To find the pressure at which Ga2In3As2P3 (R3m) has a mean nearest-neighbour distance of 2.4566 Å (within 0.0020 Å), I ran r2SCAN+D4 calculations in the unnamed code. The set of possible settings is fixed: 0, 1, 2, 3 and 4 GPa.

I started at 4 GPa, which gives 2.4461 Å. So far the value is too low. The next setting follows from the fact that pressure usually brings the atoms closer together, which points to 2 GPa. Its result is 2.4652 Å. Drawing a straight line through the last two results gives roughly 2.9 GPa. The next run is at 3 GPa, the nearest available setting, and gives 2.4554 Å. The value is acceptably close to 2.4566 Å, so no further runs are needed.

The table below lists every run from the steps above in chronological order.

```
pressure (GPa)  mean nearest-neighbour distance (Å)
4                                            2.4461
2                                            2.4652
3                                            2.4554
```